Looking through crystals that contain silver for a given formation energy

I used HSE06 in VASP to find which of 16 crystals that contain silver reaches a formation energy of -2.46 eV/atom. The tolerance was 0.08 eV/atom, and each run covered one candidate.

Here is the volume per atom of each candidate, taken from earlier calculations.

| candidate | volume per atom (Å³) |
|---|---|
| LaAgO2 (P6_3/mmc) | 19.38 |
| Al2AgAsSe2 (I-4m2) | 24.17 |
| CdCuAgSiSe4 (I-4) | 24.22 |
| Mg2AlAgS4 (I-42m) | 22.01 |
| Sc4CuAg3O8 (R-3m) | 13.68 |
| Zn2GaAgS4 (Ama2) | 20.89 |
| Ag2HgSiSe3O (Cm) | 24.26 |
| AlCd2AgS4 (I-42m) | 23.41 |
| CuAgBi2O4 (P-6m2) | 17.83 |
| ZnCuAgSiS4 (I-4) | 19.60 |
| LaAlAg2O4 (C2/m) | 15.01 |
| VAgO3 (R-3) | 12.10 |
| CdAg2SiTe4 (I-42m) | 31.65 |
| In2AgAsSe2 (I-4m2) | 28.34 |
| GaAgSe2 (I-42d) | 25.08 |
| CdCuAgSiTe4 (I-4) | 29.93 |

Earlier results for crystals that contain silver show that those with a larger volume per atom mostly have a higher formation energy. I used that to choose among the candidates.

The search began with CdCuAgSiTe4. That gives -0.29 eV/atom. The result is above the target. I moved to a crystal with a smaller volume per atom, Sc4CuAg3O8 with 13.68 Å³. It comes out at -2.46 eV/atom. So this is the crystal that meets -2.46 eV/atom.